# Matching a wanted mean nearest-neighbour distance among crystals of four elements

Our goal is a crystal with a mean nearest-neighbour distance of 2.1964 Å, within 0.0300 Å, among 14 crystals of four elements. With MACE-MPA-0 in MACE, we calculate one candidate at a time until we find one.

The following table shows the known mean atomic mass of all candidates.

```json
[
  {"candidate": "Co2Ag5Pd2Sn3", "structure": "P3m1", "mean atomic mass (u)": 102.2},
  {"candidate": "CoPtSiGe", "structure": "Pmn2_1", "mean atomic mass (u)": 88.7},
  {"candidate": "CdBiS2I", "structure": "C2/m", "mean atomic mass (u)": 102.5},
  {"candidate": "Ca2AgOsO6", "structure": "Fm-3m", "mean atomic mass (u)": 47.4},
  {"candidate": "KScHf2O6", "structure": "Amm2", "mean atomic mass (u)": 53.7},
  {"candidate": "LiYTeSe", "structure": "P3m1", "mean atomic mass (u)": 75.6},
  {"candidate": "LaAl2BiO6", "structure": "R3", "mean atomic mass (u)": 49.8},
  {"candidate": "SrSnCO", "structure": "P3m1", "mean atomic mass (u)": 58.6},
  {"candidate": "MgZnTeSe", "structure": "P3m1", "mean atomic mass (u)": 74.1},
  {"candidate": "CsBa2AsCl2", "structure": "P-6m2", "mean atomic mass (u)": 92.2},
  {"candidate": "LaFePtSn2", "structure": "I-4m2", "mean atomic mass (u)": 125.5},
  {"candidate": "Cu2HgGeS4", "structure": "Ama2", "mean atomic mass (u)": 66.1},
  {"candidate": "TiRuPb4O8", "structure": "Cmmm", "mean atomic mass (u)": 79.0},
  {"candidate": "Li2FeOsN6", "structure": "R-3", "mean atomic mass (u)": 34.4}
]
```

We can guide the search with a trend seen in earlier results for crystals of four elements: where the mean atomic mass is higher, the mean nearest-neighbour distance is mostly larger as well.

We start with Co2Ag5Pd2Sn3, whose mean nearest-neighbour distance comes out as 2.6787 Å.

The result lies above the target. Following the rule of thumb, we pick a crystal whose mean atomic mass is lower, namely MgZnTeSe (74.1 u), and obtain 2.5765 Å.

Since we are above the target, the next candidate should have a lower mean atomic mass. We choose LaAl2BiO6, whose mean atomic mass is 49.8 u, and get 2.0210 Å.

From the last two results, a linear estimate gives a mean atomic mass of roughly 57.5 u. Among the candidates left, SrSnCO is nearest with 58.6 u. The result is 2.2042 Å.

The search among the crystals is complete, since this one meets the target of 2.1964 Å.